## Search over pressure for a chosen lattice parameter a of InCuO2 (R-3m)

The question here is which pressure brings the lattice parameter a of InCuO2 (R-3m) to 3.23 Å, within 0.01 Å. I ran PBEsol in Quantum ESPRESSO to find it. The available runs cover 0, 1.5, 3 and 6 GPa and nothing in between.

The first run, at 0 GPa, gives 3.30 Å. At this point the value was too high, and it is known that pressure usually shortens the lattice parameters. Following that, I tried 3 GPa, which gave 3.26 Å. By a linear estimate from the last two runs, the target lies near 5.2 GPa. I run the closest available setting, 6 GPa, and get 3.23 Å. That is within the tolerance, so I ended the search here after three runs.